The aim of this search is to identify, among 9 crystals that contain silicon, one whose Debye temperature equals 502.6 K to within 10.0 K. Each candidate was calculated individually with UPET at the PET-MAD-S 1.6 level.

The candidates and their known mean atomic mass are as follows.

```
candidate           mean atomic mass (u)
Si6SnC7 (R3m)                         27
BaAl4Si3 (P4/mmm)                     41
BaSrSi2N4 (Cmc2_1)                    42
Ti6VW3Si6 (P312)                      66
SiPb3 (R3m)                          162
Zn4Si3GeN8 (P1)                       33
Zr3Si3N8 (Pm)                         34
Si2GeSn (P31m)                        62
SiPbC2 (I-42d)                        65
```

Among crystals that contain silicon, a higher mean atomic mass has in earlier results mostly gone with a lower Debye temperature. The selection of candidates was guided accordingly.

1. For SiPb3, taken first, the result is 135.6 K.
2. The value lies below the target. The next candidate, Ti6VW3Si6, has a lower mean atomic mass of 66 u and yields 505.2 K.

This is the crystal sought, identified after two runs.